## Choosing the strain along [001] under uniaxial stress that gives KNaAl2Te4 (I422) a wanted mean nearest-neighbour distance

This search concerns KNaAl2Te4 (I422) and its mean nearest-neighbour distance. The target is 2.859 Å, with a tolerance of 0.003 Å. The setting to vary is the strain along [001] under uniaxial stress, and the runs use PET-OMAD-S in UPET. The available settings are limited to -3, -1.5, 0, +1.5 and +3 %.

The first run is at 0 %. It gives 2.841 Å. The current value is too low. From physics, stretching a crystal usually moves its atoms apart. The search therefore moves to +3 %. This run gives 2.877 Å. Drawing a straight line through the last two results gives about +1.5 % for the target. The nearest setting available is +1.5 %. It yields 2.859 Å. This is within the tolerance of the target. The search stops here.